## Finding a crystal with a wanted change in volume per atom among silver-doped crystals

In this example, the question is which of 10 silver-doped crystals has a change in volume per atom of -2.007 %, within 0.100 %. We calculate the change in volume per atom for one candidate at a time, using PBEsol in VASP. Earlier calculations give the distance to the site's neighbours of each candidate, listed in the table below.

| candidate | crystal structure | defect | mean distance to neighbours (Å) |
|---|---|---|---|
| Mg2Ti3O8 | P6_3mc | Ag-doped, cell of 26 atoms | 2.11 |
| Al4CuPt | I422 | Ag-doped, cell of 24 atoms | 2.63 |
| PdSi | Pnma | Ag-doped, cell of 32 atoms | 2.69 |
| Mg2Zn3CdO6 | P3m1 | Ag-doped, cell of 36 atoms | 2.24 |
| ZnBe3Te4 | R3m | Ag-doped, cell of 32 atoms | 2.66 |
| MgZnSe2 | I-42d | Ag-doped, cell of 32 atoms | 2.58 |
| SrAuSi3 | I4mm | Ag-doped, cell of 25 atoms | 2.53 |
| Li7Mg | P-6m2 | Ag-doped, cell of 48 atoms | 2.91 |
| Si3GeO8 | Cmmm | Ag-doped, cell of 24 atoms | 2.00 |
| PtIrSi2 | P2_1/m | Ag-doped, cell of 32 atoms | 2.67 |

Among silver-doped crystals, those with a larger distance to the site's neighbours have mostly shown a smaller change in volume per atom in earlier results. That rule guides the choice here.

We begin with Ag-doped MgZnSe2. Its calculated change in volume per atom is -0.228 %. The value lies above the target. A crystal with a larger distance to the site's neighbours is therefore next: Ag-doped Li7Mg, whose distance to the site's neighbours is 2.91 Å. It gives -2.017 %. Here we have found the crystal we wanted, after two runs.